## Strain normal to the plane of Ge2SeS (Pmn2_1) as a function of biaxial strain in the (010) plane

Calculations in VASP with rev-vdW-DF2 are used here. They should find the biaxial strain in the (010) plane at which Ge2SeS (Pmn2_1) reaches a strain normal to the plane of -0.736 %, within 0.070 %. The choice of settings is fixed. Calculations can be done at -1.6, -0.8, +0.8 and +1.6 %, and at no other values.

First try: -0.8 %. This gives 0.293 %.

Our value is too high. Because a crystal that is stretched in a plane usually gets thinner across it, the search moves toward +1.6 %. That run gives -0.716 %. It meets the tolerance. In total the search took two runs.